Target maximum gap near the Fermi level of SiGeP2 (sheet): scan over share of P replaced by Se

The question was at which share of P replaced by Se the maximum gap near the Fermi level of SiGeP2 (sheet) would come to 1.1 eV, with a tolerance of 0.1 eV. Calculations with PBE+D3 in CP2K were used to answer it. Structural relaxation had been carried out earlier with PBE, and the relaxed structures were used as given. The available settings were 0, 5.56, 8.33 and 16.67 %, and no runs were made at other values.

Starting at 0 %, the calculation returned 1.7 eV. The first result, obtained at the end of the available range, was too high. Only one direction was left to search, and 5.56 % was tried next. It gave 1.5 eV. From the last two runs, a linear estimate placed the target near 16.7 %. We used the closest available setting, 16.67 %, and obtained 1.1 eV. That result was close enough to 1.1 eV, so the search stopped after three runs.